### Selecting from tin vacancies in crystals that contain sulfur by defect formation energy

The question is this. Which of 11 tin vacancies in crystals that contain sulfur has a defect formation energy of 1.9 eV, within 0.1 eV? The defect formation energy is calculated for one candidate at a time, with PET-OMat-S in UPET 0.3.1.

For each candidate, the maximum shift of a host atom has already been calculated. We collect these values here.

<table>
<tr><th>candidate</th><th>crystal structure</th><th>defect</th><th>max. shift of a host atom (Å)</th></tr>
<tr><td>Sn3Se5S</td><td>–</td><td>Sn vacancy (next to 6 Se), sheet, cell of 26 atoms</td><td>1.194</td></tr>
<tr><td>SnPb2SeS2</td><td>P3m1</td><td>Sn vacancy, +1% biaxial strain in the (0001) plane, cell of 23 atoms</td><td>0.233</td></tr>
<tr><td>Sr2SnS4</td><td>Ama2</td><td>Sn vacancy, cell of 27 atoms</td><td>2.677</td></tr>
<tr><td>Co3Sn2S2</td><td>R-3m</td><td>Sn vacancy (8-fold site), cell of 27 atoms</td><td>0.112</td></tr>
<tr><td>Sn3Te2S</td><td>P-3m1</td><td>Sn vacancy (next to 3 S and 3 Te), cell of 23 atoms</td><td>0.332</td></tr>
<tr><td>Sn3TeSeS</td><td>P3m1</td><td>Sn vacancy (next to 3 S and 3 Se), cell of 23 atoms</td><td>0.319</td></tr>
<tr><td>Cu2ZnSnS4</td><td>I-4</td><td>Sn vacancy, cell of 31 atoms</td><td>0.141</td></tr>
<tr><td>TiSn3S8</td><td>R-3m</td><td>Sn vacancy, cell of 23 atoms</td><td>0.869</td></tr>
<tr><td>TiSn3TeS7</td><td>R3m</td><td>Sn vacancy, cell of 23 atoms</td><td>1.817</td></tr>
<tr><td>SnSeS</td><td>–</td><td>Sn vacancy (next to 4 S and 2 Se), sheet, cell of 26 atoms</td><td>1.258</td></tr>
<tr><td>ZrSn2S6</td><td>–</td><td>Sn vacancy, sheet, cell of 26 atoms</td><td>2.129</td></tr>
</table>

Earlier results suggest a rule that holds for tin vacancies in crystals that contain sulfur. Where the maximum shift of a host atom is larger, the defect formation energy is mostly higher as well. We follow this rule in choosing candidates.

We begin with the Sn vacancy in Co3Sn2S2. The result is 1.7 eV.

The result lies below the target. We therefore turn to a crystal with a larger maximum shift of a host atom: the Sn vacancy in SnPb2SeS2, at 0.233 Å. Its value is 1.5 eV.

The result for the Sn vacancy in SnPb2SeS2 moved away from the target, against the rule of thumb. The maximum shift of a host atom is not all that counts. The search continues. With the result too low, the Sn vacancy in Sn3Te2S is chosen for its larger maximum shift of a host atom of 0.332 Å. It returns 0.5 eV.

This result for the Sn vacancy in Sn3Te2S runs against the rule of thumb. Other factors besides the maximum shift of a host atom play a part. The search proceeds. Since the result is too low, the search turns to the Sn vacancy in Sn3Se5S, whose maximum shift of a host atom is larger at 1.194 Å. Its result is 3.7 eV.

A linear estimate from the last two results points to a maximum shift of a host atom near 0.709 Å. The closest candidate left is the Sn vacancy in TiSn3S8, with 0.869 Å. Its value is 1.9 eV.

The result matches the target of 1.9 eV. This crystal is the one sought.